This entry searches for the thickness of a film with (100) faces at which CoF2 (rutile) has an electron affinity of 5.713 eV, within 0.010 eV. All runs use PBEsol in VASP. Runs are available only at 4.6, 6.9, 9.2 and 11.5 Å.

The first run is at 4.6 Å. It gives 5.550 eV.

Since the first value was too low and came from an end setting, the search can only move one way. It moves to 9.2 Å, which gives 5.718 eV. This meets the target of 5.713 eV. No further runs.